# On the biaxial strain in the (010) plane required for a given volume per atom of VCoO4 (Cmmm)

The aim was a volume per atom of 9.10 Å³ for VCoO4 (Cmmm), to within 0.01 Å³, by adjusting the biaxial strain in the (010) plane. The calculations used PBEsol in VASP 6.6.1. The available settings are limited to -1, -0.5, 0, +0.5 and +1 %, so the answer has to be taken from among these.

At 0 %, the calculation gives 8.98 Å³.
At this point the result is too low. It is known that stretching a crystal usually gives it more volume, so the search moves to +1 %. This gives 9.12 Å³.
The next setting, +0.5 %, lies between 0 % and +1 %, whose results bracket the target. It gave 9.05 Å³.
This concludes the search without success. The results for +0.5 % and +1 % lie on either side of the target of 9.10 Å³, and no setting exists between them, but both miss the tolerance. Closest is +1 %, which gives 9.12 Å³. Linear interpolation puts the target at approximately +0.86 %.